Matching a target shear modulus within crystals of three elements

Among 11 crystals of three elements, the aim is to find one whose shear modulus is 42.02 GPa, within 2.00 GPa. Each candidate is calculated in turn with PET-OMAD-S+D3(BJ) using UPET 0.3.1.

The table below lists the volume per atom of every candidate, taken from earlier calculations.

```
candidate  structure  volume per atom (Å³)
AlGa2Sb3      C222_1                27.741
In2SbP          P3m1                28.772
CrTeO6            Pm                14.443
Ga5As2P3        Imm2                20.470
W2TeS3        Pmn2_1                18.268
Al2SbAs         P3m1                25.094
Ga5In2P7         R3m                20.983
ScGaN2          R-3m                10.051
As2Te2S          R3m                23.021
K2BaS2         P-3m1                30.188
Cd3Te2S         P3m1                29.774
```

For crystals of three elements, earlier results suggest that the shear modulus is mostly lower where the volume per atom is larger. The choice of candidates follows this trend.

For the first candidate, K2BaS2, the result is 13.06 GPa. To bring the value up, a crystal with a smaller volume per atom is chosen: Al2SbAs, at 25.094 Å³. It gives 29.28 GPa. By a linear estimate from the last two results, the target lies near a volume per atom of 21.093 Å³. The closest remaining candidate is Ga5In2P7 (20.983 Å³), which gives 38.29 GPa. A straight line through the last two results puts the target at a volume per atom of about 19.281 Å³. Among the crystals left, W2TeS3 comes nearest, at 18.268 Å³, and gives 51.85 GPa. Joining the last two results with a straight line points to a volume per atom of roughly 20.236 Å³. Of those left, Ga5As2P3, at 20.470 Å³, is nearest. It gives 42.63 GPa. Ga5As2P3 meets the target with 42.63 GPa. The search took five runs.